We want to find the biaxial strain in the (0001) plane at which Si2Ge (P-3m1) has a density of 3.333 g/cm³, allowing a tolerance of 0.010 g/cm³. The calculations use Tersoff in LAMMPS. We were able to run the calculations at 0, +1.2, +2.4 and +3.6 %, and at no other settings.

We begin at 0 %, which yields 3.419 g/cm³. With the value too high, the choice of the next setting follows from the fact that stretching a crystal usually lowers its density. Accordingly, +2.4 % is tried next, and it yields 3.296 g/cm³.

Drawing a straight line through the two most recent points gives roughly +1.7 % for the target. The closest setting we can use is +1.2 %, and it yields 3.357 g/cm³. The target of 3.333 g/cm³ lies between the results for +1.2 % and +2.4 %. These are neighbouring settings, and neither is within the tolerance, so the search stops without a match. Of the two, +1.2 % is closer, at 3.357 g/cm³. Drawing a straight line between the results, the target would be reached at about +1.7 %.